The task is to find, among 9 crystals of space group Pm that contain sulfur, one whose band gap is 0.69 eV, within 0.07 eV. I calculate candidates one by one with GLLB-SC in GPAW. These values use structures that I first relax with PBE. The table below lists the mean atomic mass of each candidate, which is already known.

| candidate | mean atomic mass (u) |
|---|---|
| Sn2Pb2Te2SeS | 127.26 |
| Ge3PbTe2SeS | 98.92 |
| Zn7HgS8 | 57.17 |
| Zn7HgSe4S4 | 68.90 |
| Zn8Te3Se3S2 | 75.43 |
| Mg4Te2SeS | 57.93 |
| Cd3HgSe2S2 | 94.99 |
| Cd3PbSe2S2 | 95.81 |
| MgHg3SeS3 | 100.15 |

Earlier results for crystals of space group Pm that contain sulfur show that those with a higher mean atomic mass mostly have a smaller band gap, and I use that to guide the choice.

1. I start with Mg4Te2SeS, which gives 3.43 eV.
2. Since the result lies above the target, I pick Sn2Pb2Te2SeS, whose mean atomic mass is higher at 127.26 u. It gives 0.69 eV.

It falls within the tolerance, so this crystal is the one, found after two runs.